**Finding a target longitudinal speed of sound among crystals that contain molybdenum**

Among 11 crystals that contain molybdenum, we want one whose longitudinal speed of sound is 4.93 km/s, within 0.09 km/s. The longitudinal speed of sound is calculated for each candidate in turn, with EAM in LAMMPS.

We already have the mean atomic mass for all candidates, as shown in the table.

| candidate | structure | mean atomic mass (u) |
|---|---|---|
| TiMo8 | I4/mmm | 91 |
| Ta3W4Mo | Pm | 172 |
| Pt5Mo | P-62m | 179 |
| AlNiWMo | F-43m | 91 |
| Ti2Mo5 | C2/m | 82 |
| FeMo3 | R-3m | 86 |
| Ta3Mo | P4/mmm | 160 |
| TaW3Mo2 | Amm2 | 154 |
| Ag4Mo | I4/m | 105 |
| W4Mo3 | Fmmm | 146 |
| TiMo4 | Fmmm | 86 |

Earlier results for crystals that contain molybdenum show that a higher mean atomic mass mostly goes with a lower longitudinal speed of sound. We use that to guide the choice.

For the first candidate, Ti2Mo5, the longitudinal speed of sound is 6.23 km/s.

Above target, so on to W4Mo3, where the mean atomic mass is higher (146 u). It gives 5.63 km/s.

The result is above target, so a higher mean atomic mass is called for. Ta3W4Mo has 172 u and comes out at 4.93 km/s.

This is the crystal we were looking for, so the search stops after three runs.